### Search among crystals with the spinel structure for a target density

Among 9 crystals with the spinel structure, which one has a density of 4.457 g/cm³, within 0.070 g/cm³? Rigid-ion Morse calculations in LAMMPS are run for one candidate at a time. The table lists the mean atomic mass of all candidates, known beforehand.

| candidate | mean atomic mass (u) |
|---|---|
| Mg2TiO4 | 23 |
| Co2GeO4 | 36 |
| Mg2GeO4 | 26 |
| MnCr2O4 | 32 |
| Sc2ZnO4 | 31 |
| Al2NiO4 | 25 |
| Zn2SnO4 | 45 |
| Mg2ZrO4 | 29 |
| Cr2NiO4 | 32 |

Among crystals with the spinel structure, those with a higher mean atomic mass mostly have a higher density. The search uses this. The first candidate is Mg2ZrO4. Its density is 3.950 g/cm³. Too low. Next is a crystal with a higher mean atomic mass, MnCr2O4 at 32 u. Result: 4.808 g/cm³. The last two results, joined by a straight line, point to a mean atomic mass of about 31 u. Sc2ZnO4, at 31 u, is the closest left. It gives 4.392 g/cm³. This is the one that was looked for, with the target of 4.457 g/cm³ met.